Pressure required for a target lattice parameter a in Co2CuBiO4 (C2/m)

The question was at which pressure the lattice parameter a of Co2CuBiO4 (C2/m) reached 12.4881 Å, within 0.0200 Å. It was answered with r2SCAN calculations in the unnamed code. Runs were available for 0, 5, 10, 15 and 20 GPa, and only for these.

At 10 GPa, the starting point, the result was 12.5704 Å. It is known that pressure usually shortens the lattice parameters. With the value too high, 15 GPa was chosen next and gave 12.4957 Å. The target was reached at 15 GPa, with 12.4957 Å. The search took two runs.